Calculations with PBE+D3(BJ) in VASP determine at which biaxial strain in the (0001) plane the in-plane stress of CaH2O2 (P-3m1) reaches 1.47 GPa within 0.20 GPa. Runs exist for -1.5, -0.75, +0.75 and +1.5 % and for no other setting.

The calculation at +0.75 % comes first and gives 0.97 GPa. +1.5 % is chosen next because the value is too low and more stretching needs more tensile stress. It gives 1.90 GPa. The target of 1.47 GPa falls between the results for +0.75 % and +1.5 %, two adjacent settings, and no available setting reaches it within tolerance. The closest run is +1.5 %, giving 1.90 GPa. Straight-line interpolation puts the target at roughly +1.15 %.